Goal: find the share of Cs replaced by K at which CsAgF3 (I4/mcm) has a lattice parameter c of 8.668 Å, within 0.001 Å. We use PBEsol calculations in Quantum ESPRESSO. The data set covers 0, 25, 50, 75 and 100 % and no other settings.

The search begins at 25 %, with a result of 8.672 Å. Too high. A single run gives no direction, so we try 50 %. The result is 8.665 Å. The search ends without a match. The target, 8.668 Å, falls between the results for 25 % and 50 %. These are neighbouring settings, but neither is close enough. 50 % comes closest, at 8.665 Å. Linear interpolation puts the target near 39 %.